Calculations with PBEsol, performed in VASP 6.6.1, are used to determine the biaxial strain in the (001) plane at which Sr2ZnN2 (I4/mmm) attains a maximum zone-centre phonon frequency without LO shift of 664.8 cm⁻¹, within 0.5 cm⁻¹. No settings other than 0, +0.75, +1.5 and +2.25 % are accessible to calculation.

The initial run is made at 0 % and gives 661.3 cm⁻¹. The value from the first run was too low, and that run already used an extreme setting. So the search can only go one way. +0.75 % comes next and gives 664.7 cm⁻¹. This satisfies the tolerance. In total the search comprised two runs.